Among 16 crystals of space group Cc, I look for one with a density of 7.228 g/cm³, within 0.200 g/cm³, calculating one candidate at a time with LDA in CP2K.

The mean atomic mass is known for all candidates, as listed below.

\begin{tabular}{lr}
\hline
candidate & mean atomic mass (u) \\
\hline
SiGe & 50.36 \\
Al4As3P & 45.46 \\
ScAlInN3 & 38.13 \\
BiSbTe3 & 142.71 \\
SiC & 20.05 \\
Si3Sn3N8 & 39.46 \\
SiC3 & 16.03 \\
Si5GeN8 & 23.22 \\
Na4GeO3 & 26.57 \\
Cu2SnS3 & 57.00 \\
Na4SnO3 & 32.33 \\
BiSbSe3 & 113.53 \\
GeSeS & 61.22 \\
ZnSnSbP & 84.21 \\
TiGeN2O & 32.90 \\
Si3Ge3N8 & 29.59 \\
\hline
\end{tabular}

The choice follows a trend from earlier results for crystals of space group Cc: a higher mean atomic mass mostly comes with a higher density. ZnSnSbP goes first, at 5.489 g/cm³. That is too low, so I take a crystal with a higher mean atomic mass next: BiSbTe3, whose mean atomic mass is 142.71 u. It gives 7.346 g/cm³. With 7.346 g/cm³, BiSbTe3 meets the target. That takes two runs.